The question here is at which pressure the volume per atom of ZrTaSiC (R3m) reaches 14.043 Å³, within 0.060 Å³. Calculations with PET-OMAD-S in UPET are used to answer it. Within this work, runs are possible at 0, 4, 8 and 16 GPa and at no other settings.

Starting at 0 GPa, the calculation gives 14.672 Å³. It is known that pressure lowers the volume per atom. With the present value too high, the next run therefore uses 8 GPa, which yields 14.046 Å³. This is within the tolerance, so the search ends here.